### Which biaxial strain in the (010) plane gives TaReMo2S8 (Pmm2) the wanted volume per atom

The question is at which biaxial strain in the (010) plane the volume per atom of TaReMo2S8 (Pmm2) reaches 17.915 Å³, within 0.020 Å³. I answered it with rev-vdW-DF2 calculations in VASP 6.6.1. Settings other than -1.5, -1, -0.5 and 0 % cannot be run.

Starting at 0 % gives 18.055 Å³. The value so far is too high. Since stretching a crystal usually gives it more volume, the next run was −1 %, which gave 17.771 Å³.

A linear estimate through the last two runs gives about −0.49 %. −0.5 % is the nearest setting there, with 17.910 Å³. The result is within the tolerance. The search is finished after three runs.

All runs described above are listed below in the order they were made.

| strain (%) | volume per atom (Å³) |
|---|---|
| 0 | 18.055 |
| −1 | 17.771 |
| −0.5 | 17.910 |